At which pressure does the change in volume per atom of GaAl3N4 (P-43m) come to −5.0 %, within 0.2 %? We find out with MS2 in VASP. Only a fixed set of settings is available: 4, 8, 12 and 16 GPa.

The first run, at 16 GPa, gives −6.3 %. With the first run placed at the extreme end of the range and its result too low, the search could only move in one direction. 8 GPa was therefore tried next, giving −3.3 %.

Fit a straight line to the last two points. It predicts the target at about 12.5 GPa. At 12 GPa, the nearest setting, we obtain −4.9 %. This meets the target of −5.0 %. The search ends.